Which of 9 sheets that contain yttrium has a minimum direct gap of 3.9 eV, within 0.1 eV? We calculate the minimum direct gap for one candidate at a time, with PBE+D3(BJ) in VASP. Earlier calculations give the mean nearest-neighbour distance of each candidate. The table lists them.

| candidate | form | mean nearest-neighbour distance (Å) |
|---|---|---|
| YBiI6 | 2 layers | 3.0329 |
| YCl3 | single layer | 2.6441 |
| Y2Bi2Te3Se3 | single layer | 2.9285 |
| YInSe2S | single layer | 2.7041 |
| YInTe2Cl2 | 2 layers | 2.6732 |
| YIO | single layer | 2.6154 |
| YBiTe3 | single layer | 3.0416 |
| LaYGeI2 | single layer | 3.0604 |
| Y2Se3 | 3 layers | 2.7921 |

The choice follows a trend seen in earlier results for sheets that contain yttrium. In these crystals, the minimum direct gap mostly falls as the mean nearest-neighbour distance rises. A larger mean nearest-neighbour distance usually means a smaller minimum direct gap.

The first candidate is Y2Se3. Its minimum direct gap comes out at 2.3 eV.

That falls short. Next is YIO, whose mean nearest-neighbour distance is smaller at 2.6154 Å. The calculation yields 3.9 eV.

This crystal is the one that was sought, and the search stops.